**Finding the biaxial strain in the (10-10) plane at which Ba4PdO6 (R-3c) reaches a target mean nearest-neighbour distance**

At what biaxial strain in the (10-10) plane does Ba4PdO6 (R-3c) reach a mean nearest-neighbour distance of 2.3318 Å, within 0.0005 Å? Calculations with PBE in VASP can answer that, as follows. Only the following settings can be run: 0, +0.8, +1.6 and +2.4 %.

The first run, at +2.4 %, gives 2.3369 Å.

The value so far is too high. Since stretching a crystal usually moves its atoms apart, the next setting to try is +0.8 %, which gives 2.3316 Å.

That falls within the tolerance around the target, which ends the search.